A crystal with the wanted volume per atom among crystals of space group Pmm2

I looked for a volume per atom of 16.5 Å³, within 0.7 Å³, among 9 crystals of space group Pmm2. Each candidate was calculated in turn, using PET-OMAD-S in UPET 0.3.1. The table lists the mean atomic mass of each candidate. These values were known beforehand.

```
candidate    mean atomic mass (u)
AlB3Sb2N2                   41.37
Y2ScAlN4                    38.22
Sc2GaInN4                   41.31
Lu2Zn3In3                  111.32
ZnPbSeS                     95.90
Ta2NbVC4                    69.22
Cd4TeSe2S                   95.91
In2SbAs                    106.58
Al2Ga2SbAs3                 67.49
```

For crystals of space group Pmm2, earlier results show a clear trend. A higher mean atomic mass usually means a larger volume per atom. So I picked candidates with that in mind.

The first run was for Cd4TeSe2S. It gave a volume per atom of 28.7 Å³. That is too high, so I picked a crystal with a lower mean atomic mass: AlB3Sb2N2, at 41.37 u. It gave 13.8 Å³. Too low. Next was Al2Ga2SbAs3, with a higher mean atomic mass of 67.49 u. The result was 24.2 Å³. I stopped the search after three runs. We were aiming at 16.5 Å³, and the crystal did not turn up. From the results and the search rule, its mean atomic mass should be between 41.37 u and 67.49 u. There is no untried candidate in that range. The nearest result was for AlB3Sb2N2, at 13.8 Å³.